Which biaxial strain in the (001) plane gives CaS (rock salt) the wanted minimum direct gap

At which biaxial strain in the (001) plane does the minimum direct gap of CaS (rock salt) reach 2.821 eV, within 0.005 eV? We answer this with LDA calculations in Elk. Before these calculations, we relax all crystal structures with PBEsol. Our setup supports runs at -1.5, -0.75, 0, +0.75 and +1.5 % only.

The search begins at 0 %, with a result of 2.916 eV. This is too high, and one run does not show which way to move, so the second run goes to -0.75 %. It gives 2.872 eV. A straight line through the last two runs reaches the target at about -1.62 %. The nearest available setting is -1.5 %, which gives 2.824 eV. With the result inside the tolerance around the target of 2.821 eV, the search finishes after three runs.

For reference, the following table lists the runs described above in chronological order.

| strain (%) | minimum direct gap (eV) |
|---|---|
| 0 | 2.916 |
| -0.75 | 2.872 |
| -1.5 | 2.824 |